Selecting from crystals that contain molybdenum by mean nearest-neighbour distance

Among 11 crystals that contain molybdenum, a crystal with a mean nearest-neighbour distance of 2.526 Å, within 0.030 Å, was sought. Candidates were calculated one after another with HSE06 in the unnamed plane-wave code.

For all candidates, the mean atomic mass had already been established. It is listed below.

| candidate | mean atomic mass (u) |
|---|---|
| Ti2Pd3MoGe3 (Amm2) | 81.0 |
| Pt2WMo (P4/mmm) | 167.5 |
| VMoGe4 (Cmme) | 72.9 |
| MoP (WC type) | 63.5 |
| CoMo2 (I4/mcm) | 83.6 |
| WMo3O12 (P4) | 41.5 |
| BaMoO4 (I4_1/a) | 49.5 |
| Cu4Mo (I4/m) | 70.0 |
| Ti2RuMoN2 (Imm2) | 53.5 |
| MoP (P6_3/mmc) | 63.5 |
| WMoN2 (P3m1) | 77.0 |

Earlier results for crystals that contain molybdenum showed that those with a higher mean atomic mass mostly had a larger mean nearest-neighbour distance, and this guided the choice of candidates.

The first candidate was MoP (P6_3/mmc), whose mean nearest-neighbour distance came out as 2.433 Å. The result was too low. A candidate with a higher mean atomic mass was therefore chosen, VMoGe4 at 72.9 u, and it gave 2.639 Å. A straight line through the last two results gave about 67.7 u for the mean atomic mass at the target. The candidate left closest to this was Cu4Mo, at 70.0 u, and it gave 2.511 Å. This was the crystal that had been sought, and the search ended there.